I ran PBEsol in GPAW 26.7.0 to find the biaxial strain in the (100) plane at which RbAgO (I4/mmm) reaches a density of 4.95 g/cm³. The tolerance was 0.01 g/cm³. The runs are limited to -1.5, -1, -0.5 and 0 %.

At 0 %, the first result is 4.86 g/cm³. Right now the value is too low. Since stretching a crystal usually lowers its density, I moved to −0.5 %. The value there is 4.89 g/cm³. A linear estimate through the last two runs points to about −1.50 %. −1.5 % is the nearest setting available, and it gives 4.95 g/cm³. This is close enough to 4.95 g/cm³. The search ends after three runs.